## Which of the crystals of space group Pbcn has the wanted bulk modulus

Which of 11 crystals of space group Pbcn has a bulk modulus of 75.1 GPa, within 6.0 GPa? Candidates are calculated one at a time with PBEsol in the unnamed code.

From earlier runs, the mean nearest-neighbour distance of each candidate is as follows.

```
candidate  mean nearest-neighbour distance (Å)
MgF2                                    1.9733
ZnF2                                    1.9983
NbAlO4                                  1.8868
GeO2                                    1.8759
Ga2O3                                   1.9418
In2O3                                   2.1433
Y2O3                                    2.2227
Sc2O3                                   2.0581
Al2O3                                   1.8638
Y2S3                                    2.6851
SnO2                                    2.0412
```

For crystals of space group Pbcn, past results show a larger mean nearest-neighbour distance usually together with a lower bulk modulus. Candidates are picked accordingly.

For Al2O3, the first candidate, the calculated bulk modulus is 242.5 GPa.

The result lies above the target, so the search moves to a larger mean nearest-neighbour distance. Y2S3, at 2.6851 Å, gives 75.6 GPa.

This is the crystal we were looking for, so the search stops here.